At what pressure does the mean nearest-neighbour distance of LaNb2AgO7 (I-4m2) come to 2.0170 Å, within 0.0020 Å? To answer this, we carried out PBEsol calculations with VASP 6.6.1. Runs could be performed only at 0, 2.5, 5, 7.5 and 10 GPa.

At 0 GPa, the first calculation yields 2.0262 Å.

Our value is too high. We know that pressure usually brings the atoms closer together, so the next setting to try is 2.5 GPa, and it yields 2.0171 Å. With this, the target of 2.0170 Å is met within the tolerance, and the search is finished after two runs.